### Search over pressure for a target density in BeSO4 (I-4)

At which pressure does the density of BeSO4 (I-4) come to 2.455 g/cm³, within 0.030 g/cm³? Calculations with PET-OMAD-S in UPET are used to answer this. The available settings were limited to 0, 2, 4, 6 and 8 GPa.

A first run is made at 8 GPa and gives 2.955 g/cm³.
It is known that pressure raises the density. With the current value too high, this points to 6 GPa, and the result there is 2.850 g/cm³.
Linear estimation from the last two runs gives about -1.5 GPa. At 0 GPa, the closest setting available, the result is 2.436 g/cm³.
That result lies close enough to 2.455 g/cm³, so no further run is needed.